We look for a crystal with a mean nearest-neighbour distance of 2.202 Å, allowing 0.010 Å, among 9 crystals of space group P-31m that contain oxygen. One candidate at a time is calculated with SevenNet-0 in SevenNet 0.13.0.

The table below lists each candidate with its mean atomic mass, which is known in advance.

\begin{tabular}{lr}
\hline
candidate & mean atomic mass (u) \\
\hline
NiSb2O6 & 44.2 \\
MnAs2O6 & 33.4 \\
NiP2O6 & 24.1 \\
SrBi2O6 & 66.8 \\
NiAs2O6 & 33.8 \\
ZrGe2O6 & 36.9 \\
Ag5Pb2O6 & 80.7 \\
CaSb2O6 & 42.2 \\
Au5Pb2O6 & 115.0 \\
\hline
\end{tabular}

Within crystals of space group P-31m that contain oxygen, the mean nearest-neighbour distance has mostly been larger where the mean atomic mass is higher, according to earlier results. This rule, limited to crystals of space group P-31m that contain oxygen, steers the choice of candidates.

The first candidate is MnAs2O6, with a mean nearest-neighbour distance of 1.908 Å. That is too low, so the next candidate has a higher mean atomic mass: Ag5Pb2O6, with 80.7 u. It gives 2.197 Å. The search ends with Ag5Pb2O6, whose value of 2.197 Å meets the target of 2.202 Å. It took two runs.